The task in this exercise is to find the strain along [100] under uniaxial stress that brings the density of states near the Fermi level of BaHfGe2Cl (Cc) to 0.446 states/eV per atom, to within 0.004 states/eV per atom, using PBE as implemented in CP2K 2026.2. Calculations are available only at the following settings: -2.4, -1.2, 0, +1.2 and +2.4 %.

Starting at 0 %, the calculation yields 0.395 states/eV per atom. This is too low. With one point we cannot tell which way to go, so a second run is made at -1.2 %. It gives 0.418 states/eV per atom. Drawing a straight line through the last two points gives an estimate of about -2.7 %. We run the nearest setting, -2.4 %, and get 0.447 states/eV per atom. Since this result is within the tolerance of the target, no further run is needed.